Determination of the biaxial strain in the (0001) plane at which BiSe (P-3m1) reaches a specified volume per atom

This entry records the search for the biaxial strain in the (0001) plane at which the volume per atom of BiSe (P-3m1) reaches 27.71 Å³, within 0.02 Å³. Each run is an LDA calculation performed in VASP. Calculations are available only at the following settings: -2.4, -1.6, -0.8 and 0 %.

Starting at -1.6 %, the value obtained is 27.84 Å³. So far the result is too high. It is known that stretching a crystal usually gives it more volume. The search therefore moves to -2.4 %, which yields 27.71 Å³. This lies within the tolerance around the target of 27.71 Å³, and the search ends after two runs.